**Crystals of four elements: looking for a chosen longitudinal speed of sound**

Among 11 crystals of four elements, we want one whose longitudinal speed of sound comes to 7.0 km/s, within 0.2 km/s. Calculations run one candidate at a time with PET-MAD-S 1.6 in UPET. For each candidate, the mean nearest-neighbour distance from earlier calculations is as follows.

| candidate | structure | mean nearest-neighbour distance (Å) |
|---|---|---|
| Ti4TaW3C4 | Cm | 2.10 |
| Sr2VInO6 | P4/mmm | 2.09 |
| ScAl2GaN4 | P3m1 | 1.92 |
| ScAl2GaN4 | R3m | 2.08 |
| Zr2TaNbN4 | P-6m2 | 2.23 |
| Y4P2SeS2 | P-42m | 2.70 |
| Hf3Rh3SiGe2 | P-6 | 2.56 |
| Al3In3Sb4N2 | P3m1 | 2.35 |
| TiTa2NbN4 | R3m | 2.15 |
| MgIn2SnAs4 | Aem2 | 2.61 |
| CuAgPdSn | Pmn2_1 | 2.77 |

Past results for crystals of four elements point the way: a larger mean nearest-neighbour distance has mostly come with a lower longitudinal speed of sound, and the choice follows from that. First up is TiTa2NbN4, with a longitudinal speed of sound of 5.8 km/s. Below the target. ScAl2GaN4 (P3m1) has a smaller mean nearest-neighbour distance, 1.92 Å, and gives 8.4 km/s. A straight line through the last two results puts the target at a mean nearest-neighbour distance of about 2.04 Å. Of the candidates left, ScAl2GaN4 (R3m) comes nearest (2.08 Å), and it gives 9.5 km/s. The result for ScAl2GaN4 (R3m) moved away from the target, against the rule of thumb, so the mean nearest-neighbour distance is clearly not all that counts. We carry on with the search. Being too high, this points towards a larger mean nearest-neighbour distance. The candidate Ti4TaW3C4, with a mean nearest-neighbour distance of 2.10 Å, gives 5.8 km/s. That is too low, so a crystal with a smaller mean nearest-neighbour distance is next: Sr2VInO6, whose mean nearest-neighbour distance is 2.09 Å. It gives 6.9 km/s. That matches the target of 7.0 km/s, and the search ends after five runs.